# Band gap of MnS (Cmc2_1) as a function of strain along [100] under uniaxial stress

The aim is to find the strain along [100] under uniaxial stress at which the band gap of MnS (Cmc2_1) reaches 1.42 eV, within 0.01 eV. Calculations with PBE in GPAW are used to answer this. Calculations are available only at -2.25, -1.5, -0.75 and 0 %, so the question can be answered only for these settings.

A first calculation is made at 0 % and gives 1.45 eV. Because the opening run at the extreme end of the range already produced a value above the target, the search could move in one direction only. At -1.5 % the result was 1.39 eV. According to a linear estimate from the last two runs, the target lies at about -0.75 %. A run at the nearest available setting, -0.75 %, gives 1.42 eV. With this value inside the tolerance, no further runs are needed.